For Pd2Pt (I4/mmm), the strain along [100] under uniaxial stress is sought at which the transverse strain equals 0.739 % to within 0.080 %. The calculations employ SevenNet-0 and were run in SevenNet 0.13.0. The available settings are limited to -2, -1, +1 and +2 %, and calculations at intermediate values are not possible.

The initial run was made at -1 % and produced 0.387 %. Because a crystal that is stretched in one direction usually shrinks across it, a value that is too low indicates which side of the range to pursue. The run at -2 % was chosen on that basis and yields 0.767 %. The search is therefore complete, having required two runs in total.